Among 15 crystals of four elements, one with a band gap of 0.782 eV, within 0.100 eV, is wanted. Calculations with HSE06 in VASP 6.6.1 treat one candidate at a time. A separate relaxation with r2SCAN supplied the crystal structures.

The candidates and their known mean atomic masses appear in the table.

```
candidate    structure  mean atomic mass (u)
TiPbSO2         P4/mmm                  63.8
KAlC2O6            R-3                  18.6
AlHgSbS            R3m                  95.3
Ga7Sb2As4P         R3m                  75.9
ZrPdTe2S2         P2/m                  86.2
GeBi2Te2S2        Imm2                 115.7
Sc3AlIn3N7          Cm                  43.2
AlGa6InSb8       F-43m                  95.9
GaInSbN           Pmm2                  80.1
LuY3Ni4Sb4       P-43m                  97.0
NaLuRhSb         F-43m                 105.7
ScGaCu2O4         Imm2                  38.2
ZnCd3Te2Se2       P3m1                 102.0
HfTi2SiO8           Pm                  35.9
In2CdGeO6        P-6m2                  51.1
```

Among crystals of four elements, a higher mean atomic mass has in earlier results mostly gone together with a smaller band gap. The search draws on this tendency.

The search starts with AlHgSbS. The result is 0.427 eV. Since the value is too low, the next candidate should have a lower mean atomic mass. For GaInSbN (80.1 u), the result is 0.000 eV. The result for GaInSbN moved away from the target, against the rule of thumb. The mean atomic mass is evidently not all that counts. The search continues. Since the value is too low, the next candidate should have a lower mean atomic mass. For Ga7Sb2As4P (75.9 u), the result is 0.437 eV. The next candidate, TiPbSO2, has a lower mean atomic mass of 63.8 u, since the last result was too low. It gives 0.805 eV. This lies within the tolerance. This crystal is the one that was sought.